**Which strain along [0001] under uniaxial stress brings HfSiC2 (R3m) to the desired density**

At which strain along [0001] under uniaxial stress does the density of HfSiC2 (R3m) reach 7.34 g/cm³, within 0.01 g/cm³? To answer this I ran calculations with r2SCAN in VASP. Runs are possible only at the following settings: -2, -1, 0, +1 and +2 %.

I began at 0 %, which gave 7.31 g/cm³.

It is known that stretching a crystal usually lowers its density. As the value was too low, the next run used −2 %, and the result was 7.38 g/cm³.

Drawing a straight line through the last two results, one arrives at about −0.9 %. The closest setting available is −1 %, and it gave 7.34 g/cm³.

With this result the target is met within the tolerance, after three runs.